## Finding the biaxial strain in the (0001) plane that gives Mo2Te3S (P3m1) a set strain normal to the plane

Goal: a strain normal to the plane of −0.5 % ± 0.1 % for Mo2Te3S (P3m1), by varying the biaxial strain in the (0001) plane. Calculations: rev-vdW-DF2, VASP. The available settings are -2, -1, +1 and +2 %, and no others.

The first run, at +2 %, gives −1.2 %. A crystal that is stretched in a plane usually gets thinner across it. With the value too low, the search moves to −1 %, which gives 0.5 %. A straight line through the last two runs reaches the target near +0.8 %. The nearest available setting, +1 %, gives −0.5 %. The answer is +1 %, where the value is −0.5 %, found in three runs.